This brief looks for the biaxial strain in its plane at which GeS (single layer) has an ionisation energy of 5.066 eV, to within 0.020 eV. The calculations use PBE and are run with CP2K 2026.2. For reference, the available settings are -3, -1.5, 0, +1.5 and +3 %, and no others.

At 0 %, the first calculation yields 5.215 eV.

That lies too high. To see how the value responds, a second run follows at -1.5 %, giving 5.069 eV. That is close enough to the target of 5.066 eV, and the search stops here.